**Locating a target minimum direct gap within crystals that contain selenium**

The minimum direct gap of 15 crystals that contain selenium is computed candidate by candidate at the r2SCAN level in GPAW 26.7.0 until a value of 0.700 eV within 0.080 eV is obtained. The crystal structures were not relaxed in these calculations but taken from a prior relaxation with PBE.

The mean atomic mass of each candidate, known beforehand, is listed below.

```
candidate    structure  mean atomic mass (u)
ScBiSeO2          I4mm                    73
ZnPbSeS           P3m1                    96
ZnSe          wurtzite                    72
CdSe2             Pa-3                    90
Cd2HgTe2Se       I-4m2                   127
Zn2SeS            P3m1                    60
Pb6SeS5           C2/m                   124
NaH6SeO6F           R3                    15
Cd6TeSe4S         P3m1                    96
Al2Cu2Se3S          C2                    56
Sc2GeTe2Se2       Imm2                    82
HfSe2         P4_2/nmc                   112
Mg4ZnSe5          I4/m                    56
Cd3Se2S           P3m1                    88
Cd2SeS            R-3m                    84
```

The choice of candidates is guided by earlier results for crystals that contain selenium, in which those with a higher mean atomic mass mostly show a smaller minimum direct gap.

The first candidate, ZnPbSeS, yields a minimum direct gap of 1.859 eV. The result lies above the target, and the next candidate is therefore Cd2HgTe2Se, whose mean atomic mass is higher at 127 u. A value of 0.338 eV is obtained. Linear estimation based on the last two results indicates a mean atomic mass of roughly 120 u. The candidate nearest to this, Pb6SeS5 at 124 u, results in 0.632 eV. This result is within the tolerance, so this crystal was identified as the one sought.